The aim here is to find the pressure at which Se2C (P4_2/mnm) has a band gap of 2.4 eV, to within 0.1 eV. The runs were done with mTASK in VASP. Structures were relaxed with HSE06+D3 first, and the properties were then calculated on those fixed structures with a different method. Calculations are available only at the following settings: 0, 1, 2 and 3 GPa.

Starting from 1 GPa, the first result is 3.0 eV.

Too high so far, and one point is not enough to choose a direction. The second run, at 3 GPa, gives 2.5 eV. That is close enough to the target of 2.4 eV, and the search ends.